**Dependence of the mean nearest-neighbour distance of KH (rock salt) on the strain along [111] under uniaxial stress**

For KH (rock salt), the strain along [111] under uniaxial stress is varied until the calculated mean nearest-neighbour distance equals 2.836 Å within 0.001 Å. All runs use MACE-MPA-0 in MACE. Calculations are available only at the settings -2, -1, 0, +1 and +2 %.

The initial run is made at +1 % and gives 2.831 Å.

At this stage the value was too low. It is known that stretching a crystal usually moves its atoms apart. The search therefore turned to +2 %, and the result was 2.836 Å. This meets the target of 2.836 Å within the tolerance, and the search concludes after two runs.